**Identification of a crystal of prescribed longitudinal speed of sound among crystals that contain aluminium**

Calculations with SevenNet-l3i5 in SevenNet 0.13.0 were performed for one candidate at a time, in order to identify among 12 crystals that contain aluminium one whose longitudinal speed of sound is 4.1 km/s, within 0.2 km/s. The candidates are listed below together with their mean nearest-neighbour distance, as determined in earlier calculations.

<table>
<tr><th>candidate</th><th>structure</th><th>mean nearest-neighbour distance (Å)</th></tr>
<tr><td>AlGaCoPd</td><td>P4mm</td><td>2.531</td></tr>
<tr><td>Al3Co2Ag2</td><td>Cm</td><td>2.463</td></tr>
<tr><td>NaLiAl2O4</td><td>C2/m</td><td>2.005</td></tr>
<tr><td>Ba2TaAlO6</td><td>P4/mmm</td><td>2.154</td></tr>
<tr><td>AlAgPtIr</td><td>P4mm</td><td>2.671</td></tr>
<tr><td>AlInO3</td><td>R-3c</td><td>1.963</td></tr>
<tr><td>Mg2Sc3AlO8</td><td>R-3m</td><td>2.008</td></tr>
<tr><td>AlIn3O6</td><td>Cm</td><td>2.010</td></tr>
<tr><td>AlIn4N5</td><td>R3m</td><td>2.097</td></tr>
<tr><td>AlGa3Cu4O8</td><td>C2/m</td><td>1.900</td></tr>
<tr><td>LaAlNiSb</td><td>Pmn2_1</td><td>2.686</td></tr>
<tr><td>Al5SbAs3P</td><td>R3m</td><td>2.477</td></tr>
</table>

In the search, use was made of the tendency, seen in earlier results for crystals that contain aluminium, of a larger mean nearest-neighbour distance to go mostly with a lower longitudinal speed of sound.

The calculation for AlGaCoPd, taken first, gave 5.3 km/s. The target having been exceeded, LaAlNiSb was chosen for its larger mean nearest-neighbour distance of 2.686 Å. Its calculation gave 4.0 km/s. This crystal is thus the one that was looked for, and no further candidates were calculated.